# Target density for MnCo (CsCl type) and the biaxial strain in the (111) plane that yields it

Target: a density of 8.512 g/cm³ for MnCo (CsCl type), within 0.030 g/cm³. The biaxial strain in the (111) plane is varied. Runs use PET-OMat-S in UPET. Runs are available only at -3, -1.5, 0, +1.5 and +3 %.

The search starts at 0 %. The result is 8.162 g/cm³.

Current value: too low. It is known that stretching a crystal usually lowers its density. That points to −1.5 %, which gives 8.340 g/cm³.

A straight line through the last two runs reaches the target at about −2.9 %. The nearest setting available is −3 %. It gives 8.494 g/cm³.

This is within the tolerance. The search ends.